# Matching a wanted mean nearest-neighbour distance for KCl (rock salt) by adjusting the pressure

Target: a mean nearest-neighbour distance of 3.0503 Å for KCl (rock salt), give or take 0.0080 Å. The setting to find is the pressure. Calculations are done with PBE in Quantum ESPRESSO 7.5. The available settings are 0, 1, 2, 3 and 4 GPa. There are no runs at any other setting.

First run, at 2 GPa: 3.0873 Å. Current value: too high. The physics says that pressure usually brings the atoms closer together, so the next setting is 4 GPa, and it yields 3.0185 Å. On a straight line through the last two results, the target sits at about 3.1 GPa. At 3 GPa, the nearest setting, we get 3.0501 Å. This lies within the tolerance of the target, and the search is done.